### Matching a target shear modulus within a set of crystals of space group Pmmm that contain copper

We search 9 crystals of space group Pmmm that contain copper for a shear modulus of 30 GPa, within 1 GPa, and calculate the shear modulus for one candidate at a time with PET-OMAD-S in UPET 0.3.1. Earlier calculations supply the formation energy for all candidates, and I list them here.

```
candidate	formation energy (eV/atom)
Al5Cu	-0.0219
TiTaCu2	0.0090
Ta2AlCu	-0.0704
Li3Cu3AsN	0.1017
Ti2AlCu	-0.2258
AlGaCu	-0.0068
GaCdCu	0.0105
Cu3TeC	0.5232
ZnGaCu	-0.0126
```

Earlier results show a trend for crystals of space group Pmmm that contain copper. When their formation energy is higher, their shear modulus is mostly lower, so I let this guide the choice. We begin the search with AlGaCu. Its shear modulus comes out as 36 GPa. Because the result is too high, we move to a higher formation energy and choose Li3Cu3AsN (0.1017 eV/atom). Its result is 15 GPa. A straight line through the last two results places the target at a formation energy of about 0.0242 eV/atom. Of the remaining candidates, GaCdCu comes closest (0.0105 eV/atom), and it gives 30 GPa. That is close enough to 30 GPa, and the search ends with this crystal.